# Selection of crystals of space group C2/c that contain oxygen by volume per atom

The objective is to find, among 12 crystals of space group C2/c that contain oxygen, a crystal whose volume per atom is 8.83 Å³ within 0.20 Å³. Each candidate is calculated separately with PBE+U in VASP 6.6.1. The table below lists the known mean atomic mass for each candidate.

```
candidate   mean atomic mass (u)
Na2CoSe2O8                  30.1
SrCr4O7                     34.0
LiNiMo2O8                   32.1
Ba3ScMnO6                   55.3
Sr3MnTlO6                   56.2
RbGdW2O8                    61.5
Sr3LaVO6                    49.9
MnFeCu2O4                   37.7
Cr2SO4F2                    26.4
Li4VMnO6                    19.1
Sr3MnSi2O8                  35.9
Rb2Mn3O4                    44.4
```

Earlier results for crystals of space group C2/c that contain oxygen show that those with a higher mean atomic mass mostly have a larger volume per atom. This guides the choice of the next candidate. The initial candidate is Sr3LaVO6, which gives 15.36 Å³. The result lies above the target, so Li4VMnO6 is taken next because of its lower mean atomic mass of 19.1 u. It gives 8.80 Å³. The search is therefore complete, with this crystal as the result after two runs.